The question here is which pressure brings the density of PbTiO3 (cubic perovskite) to 8.60 g/cm³, with a tolerance of 0.03 g/cm³. The runs were done with PET-MAD-S 1.6 in UPET. Only the settings 0, 4, 8 and 16 GPa are available for runs.

The search begins with a run at 0 GPa, which gives 8.27 g/cm³.

So far the result is too low, and pressure raises the density. That points to 8 GPa as the next setting. It gives 8.62 g/cm³.

The run at 8 GPa gives 8.62 g/cm³, which meets the target of 8.60 g/cm³. This took two runs.

An interpolation between the runs puts the exact value of 8.60 g/cm³ at about 7.54 GPa.